Among 14 films that contain magnesium, we look for one with an ionisation energy of 6.051 eV within 0.080 eV, calculating the ionisation energy with HSE06 in VASP for one candidate at a time. We use crystal structures that were relaxed beforehand with PBE.

The following table shows the band gap of each candidate, taken from earlier calculations.

<table>
<tr><th>candidate</th><th>crystal structure</th><th>film</th><th>band gap (eV)</th></tr>
<tr><td>MgZrN2(11-20)</td><td>R-3m</td><td>6.4 Å</td><td>2.632</td></tr>
<tr><td>MgTe(110)</td><td>zinc blende</td><td>16.1 Å</td><td>3.212</td></tr>
<tr><td>MgCdTe2(11-20)</td><td>R3m</td><td>7.0 Å</td><td>2.624</td></tr>
<tr><td>MgZn2Te3(11-20)</td><td>P3m1</td><td>8.9 Å</td><td>2.763</td></tr>
<tr><td>BaSrMg4N4(110)</td><td>–</td><td>11 Å, Sr at the surface</td><td>0.458</td></tr>
<tr><td>MgTi2O5(010)</td><td>Cmcm</td><td>9.8 Å</td><td>4.189</td></tr>
<tr><td>Mg3ZnO4(010)</td><td>C2/m</td><td>7.6 Å</td><td>2.738</td></tr>
<tr><td>MgPbSeS(11-20)</td><td>R3m</td><td>8.1 Å</td><td>2.669</td></tr>
<tr><td>CaMg2Bi2(11-20)</td><td>P-3m1</td><td>4.8 Å</td><td>1.707</td></tr>
<tr><td>MgMnS2(010)</td><td>Cm</td><td>5.5 Å</td><td>2.244</td></tr>
<tr><td>MgZnSe2(10-10)</td><td>P6_3mc</td><td>3.6 Å</td><td>3.526</td></tr>
<tr><td>Mg2Sn2As3P(11-20)</td><td>–</td><td>9 Å, P at the surface</td><td>1.164</td></tr>
<tr><td>MgZnCdO3(001)</td><td>–</td><td>9 Å, Cd at the surface</td><td>1.446</td></tr>
<tr><td>MgO(10-10)</td><td>P6_3/mmc</td><td>18.3 Å</td><td>4.541</td></tr>
</table>

The choice follows a trend from earlier results for films that contain magnesium: where the band gap is larger, the ionisation energy is mostly higher as well.

1. We begin with Mg3ZnO4(010), which gives 5.661 eV.
2. To bring the result up, we take a crystal with a larger band gap, namely MgTe(110) at 3.212 eV. Its result is 6.381 eV.
3. A straight line through the last two results crosses the target at a band gap near 2.995 eV. We therefore calculate MgZn2Te3(11-20), whose band gap of 2.763 eV is closest, and get 5.980 eV.

The value lies within the tolerance, so this is the crystal in question and no further candidates need checking.